### Density of Pt2SiGe (Pmn2_1) as a function of pressure

The pressure is varied until the density of Pt2SiGe (Pmn2_1) equals 13.29 g/cm³ to within 0.06 g/cm³. Each run is a calculation with PBEsol in CP2K. Runs can be carried out at 0, 5, 10 and 20 GPa only.

A first calculation is carried out at 20 GPa. It gives 14.15 g/cm³.

The present value is too high. As pressure raises the density, the appropriate next setting is 10 GPa. The calculation at this setting gives 13.60 g/cm³.

A linear estimate based on the last two results places the target near 4.4 GPa. The run is made at the closest available setting, 5 GPa, and yields 13.29 g/cm³.

The result matches the target within the tolerance, and the workflow stops after three runs.